Target mean nearest-neighbour distance among crystals of three elements

Target: a mean nearest-neighbour distance of 1.79 Å within 0.03 Å, among 8 crystals of three elements. Each candidate is calculated in turn with PET-OMat-S+D3(BJ) in UPET 0.3.1.

The mean atomic mass of each candidate is already known:

```
candidate	structure	mean atomic mass (u)
ZrMo2O8	P-3m1	37
Ga2SeS	R3m	63
MgH2O2	P-3m1	12
TaNbP2	C2	84
HfTiO4	P-42_1m	48
Al2SeS	P-6m2	41
MoSeS	P3m1	69
MgGeAs2	Pna2_1	62
```

The choice is guided by earlier results for crystals of three elements: where the mean atomic mass is higher, the mean nearest-neighbour distance is mostly larger as well.

1. The first candidate is MoSeS, with a mean nearest-neighbour distance of 2.45 Å.
2. The result is too high, so ZrMo2O8 follows, with a lower mean atomic mass of 37 u. It yields 1.78 Å.

This crystal meets the target 1.79 Å within the tolerance and ends the search after two runs.